The minimum optical phonon frequency of Th2BiN2 (I4/mmm) as a function of the pressure

To determine the pressure at which Th2BiN2 (I4/mmm) attains a minimum optical phonon frequency of 57 cm⁻¹, within 1 cm⁻¹, a series of r2SCAN calculations was carried out in VASP. Only the settings 0, 1, 2 and 4 GPa can be examined, as the runs are restricted to these values.

A first run at 1 GPa produces 54 cm⁻¹. The result lies below the target. To find out which way to go, a further run at 2 GPa was performed, which gives 57 cm⁻¹. This is close enough to the target of 57 cm⁻¹, and the search ended after two runs.